Which share of Cd replaced by Zn yields the wanted mean nearest-neighbour distance in CdO (P6_3/mmc)

The goal is the share of Cd replaced by Zn at which CdO (P6_3/mmc) has a mean nearest-neighbour distance of 2.0163 Å, to within 0.0060 Å. Each run uses PET-OMat-S in UPET 0.3.1. Calculations can be done for 0, 16.7, 50, 83.3 and 100 % and for no other setting.

A first calculation at 50 % gives 2.1573 Å.

This is too high. With a single run the direction is unknown, so we test 16.7 % and get 2.1626 Å.

The step went the wrong way. A run at 100 %, on the opposite side, gives 2.0000 Å.

The runs at 50 % and 100 % lie on either side of the target. A run at 83.3 %, between them, gives 2.0151 Å.

That is within the tolerance, so no further run is needed. Total: four runs.

By interpolation, the exact target of 2.0163 Å lies at about 83.0 %.